**How I found the biaxial strain in the (001) plane for a chosen volume per atom in Zn2Al3GaO8 (Cm)**

At what biaxial strain in the (001) plane does Zn2Al3GaO8 (Cm) reach a volume per atom of 10.049 Å³, within 0.010 Å³? I worked it out with MACE-MPA-0+D3(BJ) calculations in MACE 0.3.16. My runs are limited to -1.5, -0.75, 0, +0.75 and +1.5 %, with nothing in between.

My first run was at +1.5 %, which gives 10.323 Å³.

The result so far is too high, and stretching a crystal usually gives it more volume. That points to +0.75 %, and the run there gave 10.252 Å³.

A linear estimate from the last two runs gives roughly -1.39 %, so the next run was at -1.5 %, the closest I can do, with 10.053 Å³.

This is close enough to 10.049 Å³, so no further runs were needed.